The aim is to find, among 8 crystals of the Cu3Au type, one with a density of 10.48 g/cm³, within 0.40 g/cm³. Candidates are calculated one by one with r2SCAN+SOC in the unnamed code.

The mean atomic mass is already known for every candidate:

| candidate | mean atomic mass (u) |
|---|---|
| LaIn3 | 120.84 |
| TaIr3 | 189.40 |
| ZrIr3 | 166.97 |
| TaRu3 | 121.04 |
| Ti3Sn | 65.58 |
| Pt3Sn | 175.99 |
| TaRh3 | 122.42 |
| Cu3Ge | 65.82 |

The choice draws on earlier results for crystals of the Cu3Au type: there, a higher mean atomic mass usually comes with a higher density.

The first candidate is LaIn3, with a density of 7.42 g/cm³. Too low, so the search moves to a higher mean atomic mass and takes ZrIr3 (166.97 u), which yields 17.92 g/cm³. A straight line through the last two results puts the target at a mean atomic mass of about 134.28 u. Of the remaining candidates, TaRh3 comes nearest, at 122.42 u, and gives 14.10 g/cm³. Above the target. Next is TaRu3, whose mean atomic mass is lower at 121.04 u, giving 13.85 g/cm³. The search ends without a match. The results so far and the rule that guided the search indicate that the wanted crystal should have a mean atomic mass between 120.84 u and 121.04 u, but no untried candidate falls in that range. The closest result was that of LaIn3, at 7.42 g/cm³.